Calculations with r2SCAN, run in VASP, are used here to find the biaxial strain in the (0001) plane that brings the strain normal to the plane of InAlN2 (R3m) to 0.4 % within 0.1 %. The search is confined to -1.6, -0.8, +0.8 and +1.6 %, as these are the only settings at which runs can be made.

A first calculation is made at +1.6 %. It returns −0.8 %.
The result so far is too low, and physics points the way: a crystal that is stretched in a plane usually gets thinner across it. Moving accordingly to −0.8 % gives 0.4 %.
With that, the target of 0.4 % is met within the tolerance after two runs.